Finding a crystal with a set density among crystals that contain germanium

Our task is to find, among 12 crystals that contain germanium, a crystal whose density is 5.03 g/cm³, within 0.20 g/cm³. Each candidate is calculated in turn with PBEsol, using VASP 6.6.1.

Before any calculation, we already know the mean atomic mass of each candidate, as listed below.

```
candidate,mean atomic mass (u)
Ca2CuGe (Amm2),54
Ge3Sn3N8 (Pm),49
Ru6GeAs (R-3m),94
Be2GeSnAs4 (I-4),64
Ag2HgGeTe3Se (Ama2),119
TiCo4Ge (P-6m2),59
Co4GeSn (P-6m2),71
Si6GeSnO16 (Immm),26
CdGeN2 (P3m1),53
Mg2GeSn5O8 (Pm),53
Ge4Te3S (Pm),88
YNiGe3 (Cmmm),73
```

We let earlier results for crystals that contain germanium guide the choice. In those, a higher mean atomic mass mostly came with a higher density.

1. We begin with Ge3Sn3N8, for which the calculation gives 5.73 g/cm³.
2. The value lies above the target. Moving to a lower mean atomic mass, we calculate Si6GeSnO16, whose mean atomic mass is 26 u, and get 4.97 g/cm³.

This value is within the tolerance, so this crystal is the one we wanted.